Among 12 crystals of 5 elements, a crystal is sought whose volume per atom is 13.9 Å³, within 0.6 Å³. Each candidate is calculated in turn with PBEsol, using VASP 6.6.1. The following table lists the mean atomic mass of each candidate, which is already known.

<table>
<tr><th>candidate</th><th>mean atomic mass (u)</th></tr>
<tr><td>ScZnAlSnN4 (Pm)</td><td>39.0</td></tr>
<tr><td>MgHgGePbAs4 (I-4)</td><td>100.6</td></tr>
<tr><td>MgZnCd2TeS3 (P1)</td><td>67.3</td></tr>
<tr><td>Y2ScAlGa4N8 (C2/m)</td><td>40.0</td></tr>
<tr><td>KCaCO3F (P-6m2)</td><td>22.6</td></tr>
<tr><td>MnFe2CoNi2Pd2 (Pmmm)</td><td>69.5</td></tr>
<tr><td>Ta2W3MoB2P2 (Pm)</td><td>109.3</td></tr>
<tr><td>Al2Ga2SbAs2P (Fmm2)</td><td>62.0</td></tr>
<tr><td>BaLiAgGeSe4 (I-4)</td><td>80.1</td></tr>
<tr><td>Cd2Pb4TeSe4S (Amm2)</td><td>127.4</td></tr>
<tr><td>KLaHfNbO6 (F-43m)</td><td>54.5</td></tr>
<tr><td>Y2Sc4GaInN8 (Pm)</td><td>40.9</td></tr>
</table>

Among crystals of 5 elements, a higher mean atomic mass has in earlier results mostly gone with a larger volume per atom. The search makes use of this.

The first candidate is MgZnCd2TeS3, whose volume per atom comes out as 24.8 Å³. As the value is above the target, KCaCO3F is tried next, having a lower mean atomic mass (22.6 u). It yields 14.2 Å³. This matches the target of 13.9 Å³ within the tolerance, so the search is complete.